We look for the biaxial strain in the (0001) plane that brings the mean nearest-neighbour distance of ZnCd2SeS2 (P3m1) to 2.478 Å, with a tolerance of 0.001 Å. The calculations use PBEsol as implemented in GPAW. The choice is restricted to the settings 0, +0.75, +1.5 and +2.25 %, since runs are possible at these values only.

At 0 %, the starting point, the result is 2.465 Å. It is well established that stretching a crystal usually moves its atoms apart. With the current value too low, the sensible next choice is +0.75 %, and it yields 2.472 Å. A linear estimate from the last two results puts the target near +1.39 %. We therefore run at +1.5 %, the closest available setting, and obtain 2.479 Å. Since this lies within the tolerance, no further runs are needed.